# Searching crystals of space group Pc that contain nitrogen for a desired Young's modulus

Among 9 crystals of space group Pc that contain nitrogen, we look for one with a Young's modulus of 123.99 GPa, within 6.00 GPa, calculating the Young's modulus with PET-OMat-S in UPET for one candidate at a time. Earlier calculations give the volume per atom for every candidate, as summarised in the following table.

| candidate | volume per atom (Å³) |
|---|---|
| HfWN2O2 | 11.148 |
| Zn2SiSnN4 | 12.168 |
| ZrHf2BCN | 12.895 |
| ZnCd2WN4 | 14.670 |
| Nb4SbAsN2 | 15.971 |
| Zn2SiGeN4 | 11.145 |
| Zn2GeSnN4 | 12.834 |
| TaNbAsN | 16.526 |
| Mg2SiGeN4 | 11.456 |

Earlier work on crystals of space group Pc that contain nitrogen shows that their volume per atom and Young's modulus mostly move in opposite directions: a larger volume per atom tends to mean a lower Young's modulus. This informs our choice.

We begin with Nb4SbAsN2, whose Young's modulus comes out at 161.99 GPa. The value lies above the target, so we move to TaNbAsN, whose larger volume per atom of 16.526 Å³ should help. It gives 123.29 GPa. TaNbAsN meets the target with 123.29 GPa, after two runs.